I looked for the biaxial strain in the (11-20) plane that brings the band gap of ZnO (wurtzite) to 2.460 eV, within 0.004 eV, using HSE06@PBE in GPAW and trying one setting after another. Before these calculations, the structures were relaxed with PBE. Bear in mind that the calculations can be set up at -1, 0, +1 and +2 % and at no other settings.

I started at 0 % and got 2.449 eV. It was too low, and without a second point I had no idea which way to go, so I ran -1 % as well, giving 2.459 eV. Since this lies within the tolerance, the search was complete after two runs.